Finding the strain along [11-20] under uniaxial stress at which LuAuGe (P6_3mc) reaches a target volume per atom

Using PBE in GPAW, we look for the strain along [11-20] under uniaxial stress that brings the volume per atom of LuAuGe (P6_3mc) to 20.563 Å³, within 0.006 Å³. We're limited here, because the only settings available for a run are -0.75, 0, +0.75 and +1.5 %.

Our opening run at 0 % yields 20.475 Å³. The value so far is too low, and since stretching a crystal usually gives it more volume, the next setting to try is +1.5 %, which gives 20.563 Å³. This lands close enough to 20.563 Å³, so we are done after two runs.